### Which of the crystals that contain tellurium meets a target band gap

Which of 10 crystals that contain tellurium has a band gap of 0.818 eV, within 0.030 eV? The band gap is calculated with PBE+D3(BJ) in CP2K 2026.2, one candidate at a time. Before these calculations, the crystal structures were relaxed with PBEsol.

Each candidate's mean atomic mass is already available. Here they are.

| candidate | structure | mean atomic mass (u) |
|---|---|---|
| ZnCdTe2 | P3m1 | 108 |
| Zn3Hg3Te4Se2 | P3m1 | 122 |
| Hg5Te4Se | Cm | 159 |
| K3NaTeSO8 | P3m1 | 31 |
| CuBiTeO | P4/nmm | 104 |
| Ag2P2Te3S3 | Cm | 76 |
| Ga2TeSe | R-3m | 87 |
| MgZn2TeSe2 | P3m1 | 73 |
| Ag2Sb2Te3S3 | Cm | 94 |
| Zn2CdTeSe2 | P3m1 | 88 |

In earlier results for crystals that contain tellurium, a smaller band gap mostly came with a higher mean atomic mass, so the mean atomic mass serves as a guide.

First up is CuBiTeO, which gives 0.000 eV. Below target. Next is MgZn2TeSe2, chosen for its lower mean atomic mass (73 u), and it gives 0.845 eV. That is a match, which ends the search after two runs.